To find a crystal with a mean nearest-neighbour distance of 2.3221 Å within 0.0300 Å among 13 crystals that contain silicon, candidates are calculated one after another with LDA in SIESTA.

The table gives the known mean atomic mass of every candidate.

```
candidate     structure  mean atomic mass (u)
HfSiGe2O8          Cmm2                 39.99
Si3Ge3Sn2           R3m                 67.45
CdSiAs2           I-42d                 72.58
PtRu3Si3Ge           Pm                 81.90
Ti3VSi4            Pmmm                 38.36
MgZnSi2O6            R3                 24.18
NbCo2MoSi2       Pmn2_1                 60.48
Ni2Pt3Si3Ge2       Cmmm                 93.21
Hf2Si3C5            R3m                 50.13
SiGe3Sn3C          P3m1                 76.76
CoNiSi4            C2/m                 38.33
FeSi          CsCl type                 41.97
Si6GeSnO16         C2/m                 25.66
```

The choice is guided by earlier results for crystals that contain silicon: in these, a higher mean atomic mass mostly comes with a larger mean nearest-neighbour distance. Calculation starts with Ni2Pt3Si3Ge2, whose mean nearest-neighbour distance comes out at 2.4086 Å. With the result above the target, the search moves to a lower mean atomic mass and takes SiGe3Sn3C (76.76 u), which gives 2.4071 Å. A value that is too high calls for a lower mean atomic mass, so CdSiAs2, whose mean atomic mass is 72.58 u, is calculated next, giving 2.4251 Å. With CdSiAs2, the result moved the wrong way, a sign that the mean atomic mass does not determine everything. The search proceeds nonetheless. Since the result exceeds the target, the next choice is Si3Ge3Sn2, whose mean atomic mass of 67.45 u is lower. It yields 2.4525 Å. Si3Ge3Sn2 does not follow the rule of thumb, since its result lies further from the target. Factors besides the mean atomic mass play a part, and the search continues. With the result above the target, the search moves to a lower mean atomic mass and takes NbCo2MoSi2 (60.48 u), which gives 2.3427 Å. This crystal is the one sought, which ends the search after five runs.